### Which of the crystals of four elements reaches the target longitudinal speed of sound

Among 11 crystals of four elements, we look for a longitudinal speed of sound of 5.95 km/s, within 0.10 km/s, and run SevenNet-l3i5 in SevenNet on one candidate at a time.

The known mean atomic mass of all candidates appears in the table below.

| candidate | structure | mean atomic mass (u) |
|---|---|---|
| CaSn2PbO6 | Fm-3m | 58 |
| AlInCu2O4 | P-3m1 | 42 |
| TaNbSi3C5 | P3m1 | 42 |
| HfCu2HgS4 | I-42m | 79 |
| Zr2HfNbO8 | Amm2 | 48 |
| AlCoNiCu | I-4m2 | 52 |
| AlGa4InSb6 | P3m1 | 96 |
| Ba2NbBiO6 | P4/mmm | 67 |
| Ga3InCu4O8 | P-3m1 | 44 |
| HfWSiC | R3m | 101 |
| MgGa4CdO8 | F-43m | 39 |

The search draws on earlier results for crystals of four elements, in which the longitudinal speed of sound is mostly lower where the mean atomic mass is higher.

Ba2NbBiO6 comes first and gives 5.14 km/s.

The value falls short, so we move to AlCoNiCu, with a lower mean atomic mass of 52 u. It returns 6.13 km/s.

From a linear estimate, the target lies at a mean atomic mass of about 55 u. Among the candidates left, CaSn2PbO6 is closest with 58 u, giving 6.01 km/s.

This crystal is the one the search looks for, so it ends here.